**Finding a crystal with a wanted longitudinal speed of sound among crystals of space group P-4m2**

Which of 12 crystals of space group P-4m2 has a longitudinal speed of sound of 4.9 km/s, within 0.1 km/s? To find out, I calculated the longitudinal speed of sound of the candidates one at a time with PET-OMat-S+D3(BJ) in UPET 0.3.1.

Earlier calculations provide the mean nearest-neighbour distance for all of the candidates, which I list here.

\begin{tabular}{lr}
\hline
candidate & mean nearest-neighbour distance (Å) \\
\hline
GaAlAs2 & 2.455 \\
Ga3InN4 & 1.988 \\
AlInAs2 & 2.512 \\
Ga3InAs4 & 2.491 \\
Zn2SeS & 2.370 \\
Cd4TeS3 & 2.584 \\
Ga3InSb4 & 2.684 \\
Mg2SeS & 2.476 \\
Hg2SeS & 2.600 \\
AlGaIn2P4 & 2.418 \\
ZrTiCo2Bi2 & 2.617 \\
Ga4Sb2AsP & 2.498 \\
\hline
\end{tabular}

To choose the next candidate, I relied on earlier results for crystals of space group P-4m2: those with a larger mean nearest-neighbour distance mostly show a lower longitudinal speed of sound.

Starting with Hg2SeS, I obtained a longitudinal speed of sound of 3.1 km/s.

The result being too low, the next candidate was Zn2SeS, which has a smaller mean nearest-neighbour distance (2.370 Å). It gave 4.8 km/s.

The search can stop here, as this crystal matches the target value, 4.9 km/s.